For K2Se (antifluorite), the biaxial strain in the (001) plane that gives a volume per atom of 38.27 Å³, within 0.10 Å³, is sought here with r2SCAN in GPAW 26.7.0. The accessible settings are limited to 0, +1.2, +2.4 and +3.6 %, and no intermediate values can be run.

The first run, at +3.6 %, gives 39.08 Å³. At this stage the value is too high. Given that stretching a crystal usually gives it more volume, +1.2 % is the setting to try next, and it gives 37.93 Å³. From a linear estimate through the last two runs, the target lies near +1.9 %. The run at +2.4 %, the closest available, gives 38.50 Å³. No setting meets the tolerance. The target of 38.27 Å³ lies between the results for +1.2 % and +2.4 %, which are neighbouring settings, but neither result is close enough. The closest is +2.4 %, with 38.50 Å³. A straight line between the two results reaches the target at about +1.9 %.